## Determination of the strain along [110] under uniaxial stress at which Zr2Nb2N3 (I4/mmm) attains a prescribed mean nearest-neighbour distance

This problem asks for the strain along [110] under uniaxial stress that brings the mean nearest-neighbour distance of Zr2Nb2N3 (I4/mmm) to 2.1696 Å, within 0.0005 Å. Each run is an AM05 calculation in SIESTA 5.4.2. Only the settings 0, +1.2, +2.4 and +3.6 % are available for the runs.

The first run, at +3.6 %, gives 2.1596 Å.

The first run, at the extreme setting, gave a value that was too low, which leaves only one direction open. The run at +2.4 % comes next and yields 2.1630 Å.

A linear estimate from the last two results places the target at about +0.1 %. The closest setting available, 0 %, gives 2.1699 Å.

This result is acceptable within the tolerance, which ends the search.